Exercise: which of 9 crystals of space group P2_1/m that contain chlorine has an electronic permittivity of 4.9, within 0.1? The electronic permittivity is calculated with PBEsol in VASP, one candidate at a time. From earlier calculations, the candidates have the following values of band gap.

```
candidate	band gap (eV)
LaCN2Cl	3.320
Ba2BrClF2	4.808
NaClO3	5.082
RbGeCl3	3.534
CsClO3	5.498
KClO3	5.429
RbClO3	5.505
Li2H4BrClO2	4.989
LiClO3	5.049
```

Guide: in earlier results for crystals of space group P2_1/m that contain chlorine, the electronic permittivity is mostly lower where the band gap is larger. The first candidate is LiClO3, with an electronic permittivity of 2.5. Too low, so the next pick has a smaller band gap: LaCN2Cl, 3.320 eV, giving 4.9. This is the one looked for. It agrees with 4.9 within the tolerance.